### Searching among crystals that contain silicon for a crystal with a prescribed transverse speed of sound

The aim of this numerical experiment is to find, among 13 crystals that contain silicon, one whose transverse speed of sound is 2.828 km/s within 0.100 km/s. The transverse speed of sound is calculated with MACE-MPA-0 in MACE, one candidate at a time.

Earlier calculations provide the volume per atom for every candidate, and these values are collected in the table below.

```
candidate    structure  volume per atom (Å³)
Nb3Ir4WSi4          Pm                 14.72
Y2Re4SiGeC2       Amm2                 15.96
Ba4SiGe3O12         P1                 17.55
HfSiGeSnO8        Cmmm                 10.65
ZnSiO3             R3c                  8.73
Ni2Ru2Si3Ge         Pm                 13.36
SiGe3Sn2          P3m1                 26.43
YTaSi2O8         I-4m2                 11.42
Ru7Si4           P-6m2                 14.09
Si4GeC5            I-4                 10.87
HfSi2SnO8         Immm                 10.21
Si9Ge5             R3m                 21.34
Si3Ge             P3m1                 21.20
```

Earlier results for crystals that contain silicon show that those with a larger volume per atom mostly have a lower transverse speed of sound, and this guides the choice of the next candidate.

The calculation for Y2Re4SiGeC2, the first candidate, yields 2.252 km/s. Because the last result is too low, we move to Ru7Si4, whose volume per atom of 14.09 Å³ is smaller. The calculation yields 2.400 km/s. To raise the value toward the target, a crystal with a smaller volume per atom is chosen next: YTaSi2O8, at 11.42 Å³, which gives 3.953 km/s. The straight line through the last two results hits the target near 13.35 Å³ in volume per atom. Of the crystals left, Ni2Ru2Si3Ge is nearest, with 13.36 Å³. It comes out at 3.429 km/s. With the target set at 2.828 km/s, the computed values and the rule behind the search indicate that the crystal sought should have a volume per atom somewhere between 13.36 Å³ and 14.09 Å³. None of the untried candidates lies in that range, so the search ends after four runs. The result that came nearest was 2.400 km/s, obtained for Ru7Si4.